**Biaxial strain in the (010) plane needed for a target minimum direct gap of In2SiGeO7 (Cm)**

The question is at which biaxial strain in the (010) plane the minimum direct gap of In2SiGeO7 (Cm) comes to 4.768 eV, within 0.010 eV. The runs use PBE0@PBE in GPAW. These calculations start from structures relaxed with another method, PBE. Only the settings -2.4, -1.2, 0, +1.2 and +2.4 % can be computed.

First run at 0 %. Result: 4.704 eV. This is too low. The direction is not yet known, so a second run is made at -1.2 %. It gives 4.775 eV. The setting -1.2 % gives 4.775 eV, which meets the target. The search used two runs.